**Finding a crystal with the right formation energy among crystals that contain indium**

The task is to pick, from 13 crystals that contain indium, the one whose formation energy is −1.0228 eV/atom within 0.0300 eV/atom. We work through the candidates one by one, using PET-OMat-S+D3(BJ) in UPET. Earlier calculations give the mean nearest-neighbour distance for every candidate, as shown in the following table.

| candidate | structure | mean nearest-neighbour distance (Å) |
|---|---|---|
| AlIn3As2P2 | Pm | 2.5017 |
| AlGa2In2P5 | R3m | 2.4021 |
| Ga3In2As5 | R3m | 2.4960 |
| Al2In5As6P | Imm2 | 2.5617 |
| Sc2GaInN4 | Pmm2 | 2.2009 |
| GaInS2 | R3m | 2.4458 |
| In4Te3S3 | Cm | 2.6157 |
| LiInCl4 | R-3m | 2.4211 |
| In4Sb4Te10SeS | P1 | 2.8737 |
| InBiSe3 | R3m | 2.7987 |
| AlGa4InSb6 | R3 | 2.6702 |
| GaIn2As3 | P3m1 | 2.5532 |
| Ga5InSe4S2 | Cm | 2.4255 |

For crystals that contain indium, earlier results suggest that a larger mean nearest-neighbour distance usually goes with a higher formation energy. This helps us decide which candidate to try. First up is Al2In5As6P, for which we obtain −0.2245 eV/atom. Too high. The next candidate should have a smaller mean nearest-neighbour distance, so we take Sc2GaInN4, at 2.2009 Å, and get −1.0228 eV/atom. This is within the tolerance of the target, so this crystal is the one we were looking for.